### Picking a crystal by effective hole mass from among crystals of space group Cm

The question here is which of 9 crystals of space group Cm has an effective hole mass of 0.726 mₑ, within 0.020 mₑ. We calculate the effective hole mass one candidate at a time with PBEsol in VASP. From earlier calculations, we already know the band gap of each candidate:

| candidate | band gap (eV) |
|---|---|
| Al4SbAsP2 | 0.64 |
| Ge3PbS4 | 0.46 |
| Al4GaIn2BN8 | 1.92 |
| Zn2CdSn3O6 | 1.15 |
| Al5GaAs2P4 | 1.47 |
| Al3In3SbAs2P3 | 0.65 |
| Cd10Se9S | 0.50 |
| Hf2N2O | 1.81 |
| AlGa2Cd3As3Se3 | 0.47 |

Among crystals of space group Cm, earlier results show that a larger band gap mostly comes with a larger effective hole mass. This guides which candidate we try next.

First up is Al4SbAsP2, with an effective hole mass of 0.254 mₑ.

As the result falls short of the target, Zn2CdSn3O6, with a larger band gap of 1.15 eV, is calculated next and gives 0.345 mₑ.

This is below the target. The next crystal is Al4GaIn2BN8, whose band gap of 1.92 eV is larger. It gives 0.730 mₑ.

This result is close enough to 0.726 mₑ, which makes it the crystal we were after.